The goal was to identify which of 12 films that contain sodium has an ionisation energy of 4.20 eV to within 0.10 eV. For this purpose, the ionisation energy was calculated with PBE+D3(BJ) in VASP 6.6.1, one candidate after another. Structural relaxation had been carried out separately with PBEsol before the properties were computed.

The following table gives, for each candidate, the band gap known from earlier calculations.

```json
[
  {"candidate": "NaZnP(100)", "crystal structure": "P4/nmm", "film": "10.0 Å", "band gap (eV)": 0.615},
  {"candidate": "NaI(110)", "crystal structure": "–", "film": "11 Å, Na at the surface", "band gap (eV)": 3.190},
  {"candidate": "NaBiS2(11-20)", "crystal structure": "R-3m", "film": "4.0 Å", "band gap (eV)": 2.331},
  {"candidate": "Na3PS4(001)", "crystal structure": "I-43m", "film": "17.3 Å", "band gap (eV)": 2.365},
  {"candidate": "Na3Ag2Cl5(010)", "crystal structure": "Immm", "film": "11.0 Å", "band gap (eV)": 2.160},
  {"candidate": "NaZnAs(100)", "crystal structure": "P4/nmm", "film": "10.3 Å", "band gap (eV)": 0.198},
  {"candidate": "Na3AlP2(001)", "crystal structure": "Ibam", "film": "4.5 Å", "band gap (eV)": 0.722},
  {"candidate": "KNaLi2Te2(110)", "crystal structure": "Pmma", "film": "9.3 Å", "band gap (eV)": 2.059},
  {"candidate": "Na2BrCl(110)", "crystal structure": "P4/mmm", "film": "5.8 Å", "band gap (eV)": 4.729},
  {"candidate": "Na3Ag2I5(110)", "crystal structure": "–", "film": "11 Å, Ag at the surface", "band gap (eV)": 1.810},
  {"candidate": "NaLiAl2Se4(110)", "crystal structure": "C222_1", "film": "13.2 Å", "band gap (eV)": 2.445},
  {"candidate": "Na3LiS4(11-20)", "crystal structure": "P-6m2", "film": "10.8 Å", "band gap (eV)": 1.173}
]
```

Earlier results for films that contain sodium show that those with a larger band gap mostly also have a higher ionisation energy, and this trend guided the choice among the candidates.

The first candidate, NaBiS2(11-20), gives an ionisation energy of 4.83 eV. This is above the target, so we turned to a crystal with a smaller band gap, namely Na3Ag2I5(110) (1.810 eV), which gives 6.22 eV. The result for Na3Ag2I5(110) did not follow the expected trend and moved away from the target, a reminder that the band gap is not all that matters. The search went on from there. As the value lies above the target, the search continued with NaZnAs(100), which has a smaller band gap of 0.198 eV and gives 3.66 eV. Going by a linear estimate through the last two results, the target lies at a band gap near 0.538 eV. Among the remaining crystals, NaZnP(100) is closest with 0.615 eV, and it gives 3.77 eV. This is below the target, so we turned to a crystal with a larger band gap, namely Na3LiS4(11-20) (1.173 eV), which gives 4.20 eV. This candidate is accordingly the crystal in question, which brought the search to an end.